Among 10 films with (001) faces that contain molybdenum, we look for a surface energy of 3.221 J/m², allowing a tolerance of 0.050 J/m². The surface energy is computed with PBE in GPAW, one candidate at a time.

The mean nearest-neighbour distance of each candidate is known from earlier calculations and is listed in the following table.

| candidate | crystal structure | film | mean nearest-neighbour distance (Å) |
|---|---|---|---|
| WMo6(001) | C2/m | 5.2 Å | 2.551 |
| W3Mo4(001) | C2/m | 10.5 Å | 2.634 |
| Ti2MoSi6(001) | C222 | 13.0 Å | 2.561 |
| Mo(001) | bcc | 9.5 Å | 2.644 |
| Fe2MoB4(001) | Immm | 6.3 Å | 1.952 |
| FeMoGe2(001) | P2_1 | 9.8 Å | 2.403 |
| W2MoSi4Ge2(001) | C2 | 13.4 Å | 2.520 |
| MoSiGe(001) | Cmcm | 4.6 Å | 2.546 |
| W2MoSi6(001) | C2/m | 8.9 Å | 2.534 |
| WMo2Si6(001) | C222 | 13.2 Å | 2.524 |

For films with (001) faces that contain molybdenum, earlier results indicate that the surface energy is mostly higher when the mean nearest-neighbour distance is larger. The search makes use of this.

We start with Fe2MoB4(001), which gives 2.374 J/m².

Because this is too low, the search moves to FeMoGe2(001), a crystal with a larger mean nearest-neighbour distance of 2.403 Å. Its result is 1.821 J/m².

Against the expected trend, FeMoGe2(001) moves the result away from the target, which shows that the mean nearest-neighbour distance is not all that counts. We continue the search. Since the result is too low, the next candidate should have a larger mean nearest-neighbour distance. We choose W3Mo4(001), with 2.634 Å, and obtain 3.173 J/m².

No further crystals need to be examined, since this one meets the target within the tolerance.